Which thickness of a hydrogen-capped film with (0001) faces gives C (P6_3/mmc) the wanted minimum direct gap

This search looks for the thickness of a hydrogen-capped film with (0001) faces at which the minimum direct gap of C (P6_3/mmc) comes to 2.44 eV, within 0.01 eV, using LDA in ABINIT 10.8.3. A relaxation with r2SCAN precedes these calculations and supplies the crystal structures. Only the settings 6.2, 8.3, 10.4 and 12.5 Å are available for runs.

A first run at 10.4 Å returns 2.48 eV. To find the direction after a result above the target, we run at 6.2 Å and obtain 2.63 eV. We turn back and run at 12.5 Å, on the other side, which gives 2.44 eV. That is within the tolerance, which ends the search after three runs.